Using UPET 0.3.1 with PET-MAD-S 1.6, the mean nearest-neighbour distance is calculated for candidates from 10 crystals that contain calcium, one at a time, until one reaches 2.9189 Å within 0.0300 Å.

The mean atomic mass is already known for every candidate and is listed below.

<table>
<tr><th>candidate</th><th>structure</th><th>mean atomic mass (u)</th></tr>
<tr><td>CaZnF4</td><td>I4_1/a</td><td>30</td></tr>
<tr><td>CaSbBr</td><td>Fmmm</td><td>81</td></tr>
<tr><td>CaMgCl4</td><td>P4/mmm</td><td>34</td></tr>
<tr><td>Ca2PCl</td><td>P3m1</td><td>37</td></tr>
<tr><td>Ca4GaSb</td><td>R-3m</td><td>59</td></tr>
<tr><td>CaPb2</td><td>Pnma</td><td>151</td></tr>
<tr><td>Sr3CaS4</td><td>Pm-3m</td><td>54</td></tr>
<tr><td>CaPd2As2</td><td>I4/mmm</td><td>81</td></tr>
<tr><td>Ca2ZrHfTe6</td><td>P2_1/c</td><td>112</td></tr>
<tr><td>CaZnSeS</td><td>R3m</td><td>54</td></tr>
</table>

The choice is guided by earlier results for crystals that contain calcium, in which a higher mean atomic mass usually accompanies a larger mean nearest-neighbour distance.

A first calculation, for CaZnF4, returns 1.9948 Å. Since the result is below the target, Ca2ZrHfTe6 is chosen next for its higher mean atomic mass of 112 u. Its result is 2.9344 Å. The result is within tolerance of the target, which identifies this as the crystal sought.